At which biaxial strain in the (001) plane does the mean nearest-neighbour distance of AlP (zinc blende) reach 2.3499 Å, within 0.0020 Å? Calculations with PBEsol in ABINIT answer this. Only a discrete set of settings can be examined here, namely -4.5, -3, -1.5 and 0 %.

Starting at 0 %, we find 2.3681 Å. It helps here to recall that stretching a crystal usually moves its atoms apart. The value obtained so far is too high, so the next run uses -3 %, on the side this indicates, and yields 2.3453 Å. Since the target falls between the results at -3 % and 0 %, we choose -1.5 %, which lies between them, and obtain 2.3567 Å. The search ends without a setting that meets the tolerance. The neighbouring settings -3 % and -1.5 % give results on either side of 2.3499 Å, and of these -3 % comes closest, with 2.3453 Å. Interpolating linearly between them places the target at about -2.4 %.